**Finding the strain along [010] under uniaxial stress at which Mg3Zn2S5 (Immm) reaches a target volume per atom**

We look for the strain along [010] under uniaxial stress that brings the volume per atom of Mg3Zn2S5 (Immm) to 17.181 Å³ (tolerance 0.010 Å³), calculating with PET-OMat-S in UPET. Calculations can be done at -3, -2, -1 and 0 % and at no other setting.

The first run, at 0 %, gives 17.406 Å³. The value so far is too high. Since stretching a crystal usually gives it more volume, the next setting to try is −1 %. It gives 17.329 Å³. A linear estimate from the last two points puts the target near −2.9 %. We run the closest available setting, −3 %, and get 17.180 Å³. That matches 17.181 Å³ within the tolerance, so no more runs are needed.